**Searching crystals that contain titanium for a given density**

Among 9 crystals that contain titanium, one is wanted with a density of 5.9 g/cm³, give or take 0.2 g/cm³. The density comes from PBE calculations in VASP, run for one candidate at a time. For every candidate, the mean atomic mass is known in advance. Here it is:

\begin{tabular}{lr}
\hline
candidate & mean atomic mass (u) \\
\hline
Ti3NiPd4Si8 (Pm) & 53.3 \\
TiTaB2 (R-3m) & 62.6 \\
YTiAl2O6 (P4/mmm) & 28.7 \\
TiWTe8 (P422) & 125.3 \\
Hf2Ti3Mo3N8 (Pm) & 56.3 \\
ZrTiSi4 (Amm2) & 41.9 \\
Ti4Si3Ge (Fmmm) & 43.5 \\
ZrTi2V2N5 (Cm) & 35.9 \\
TiVSi (half-Heusler) & 42.3 \\
\hline
\end{tabular}

Among crystals that contain titanium, a higher mean atomic mass has mostly gone with a higher density in earlier results. That is a useful guide for picking the next candidate.

The search starts with YTiAl2O6, which gives 4.8 g/cm³. That is below the target. Next comes TiVSi, with a higher mean atomic mass of 42.3 u, and it gives 3.9 g/cm³. TiVSi breaks the rule of thumb, moving away from the target. So the mean atomic mass is only a rough guide, and the search goes on from here. Since the result is below the target, a crystal with a higher mean atomic mass comes next. TiTaB2, at 62.6 u, gives 8.8 g/cm³. A straight line through the last two results puts the target at a mean atomic mass of about 50.6 u. Of the candidates left, Ti3NiPd4Si8 comes nearest, at 53.3 u, and gives 6.0 g/cm³. So this is the crystal in question, and the search stops after four runs.